Search for the biaxial strain in the (0001) plane that yields a target mean nearest-neighbour distance in AlIn6Sb3As4 (R3m)

For AlIn6Sb3As4 (R3m), the biaxial strain in the (0001) plane yielding a mean nearest-neighbour distance of 2.685 Å to within 0.001 Å is sought. PET-OMat-S calculations with UPET are used for this purpose. Calculations were restricted to -2, -1, 0, +1 and +2 %.

A value of 2.698 Å results from the initial calculation at 0 %. Because stretching a crystal usually moves its atoms apart and the current value was too high, -2 % was chosen for the next run, giving 2.685 Å. This result is within the tolerance, so the search was concluded.